Among 12 crystals that contain manganese, I looked for a Fermi velocity of 1.67 ×10⁵ m/s to within 0.20 ×10⁵ m/s, calculating one candidate at a time with TPSS in VASP 6.6.1.

I started from earlier calculations, which provide the volume per atom of every candidate, as listed below.

| candidate | structure | volume per atom (Å³) |
|---|---|---|
| MnFeCoPt | P4mm | 12.915 |
| MnNi3 | Cu3Au type | 10.972 |
| Mn2CoPt | P4/mmm | 13.148 |
| MnGaPt2 | Heusler | 14.722 |
| MnCoPdPt | P4mm | 13.589 |
| MnAlCu2 | Heusler | 12.653 |
| MnGaCo2 | Heusler | 11.312 |
| MnRh2Sn | Heusler | 15.206 |
| MnCo | CsCl type | 11.300 |
| MnAlCo2 | Heusler | 11.248 |
| MnAg2Sn | Heusler | 18.065 |
| MnNiPdPt | Pmmm | 13.558 |

Among crystals that contain manganese, earlier results suggest that a larger volume per atom mostly goes with a higher Fermi velocity. That gave me a way to choose. I started with MnAlCu2, which gives 7.65 ×10⁵ m/s. The result is above the target, so I picked MnAlCo2, whose volume per atom is smaller at 11.248 Å³. It gives 1.60 ×10⁵ m/s. That meets the target of 1.67 ×10⁵ m/s, so this crystal is the one.